This search concerns Al3InN4 (Pm-3m) and its volume per atom. The target is 9.21 Å³, with a tolerance of 0.02 Å³. The setting to vary is the pressure, and the runs use LDA in VASP. Runs can be carried out at 0, 3, 6 and 9 GPa and at no other settings.

At 0 GPa, the first run gives 9.42 Å³.

At this point the value is too high. The relevant fact is that pressure lowers the volume per atom. This points to 3 GPa as the next setting. The run gives 9.31 Å³.

Drawing a straight line through the last two results gives about 5.7 GPa for the target. The nearest setting available is 6 GPa. It yields 9.20 Å³.

That meets the target of 9.21 Å³. No further runs are needed.